Using PET-OMAD-S in UPET 0.3.1, we search for the thickness of a film with (11-20) faces that gives TiB2 (P6/mmm) a mean nearest-neighbour distance of 1.917 Å, within 0.001 Å. Only the settings 6, 7.5, 9.1 and 10.6 Å were available for the calculations.

Our first run is at 10.6 Å, and it comes out at 1.925 Å. Because the starting setting was already at the edge of the range, a result that is too high leaves the search with only one direction to move in. Trying 9.1 Å next gives 1.921 Å. That moved in the right direction, though not far enough. The next run is further on, at 7.5 Å, with 1.916 Å. That is close enough to the target of 1.917 Å, and the search stops after three runs.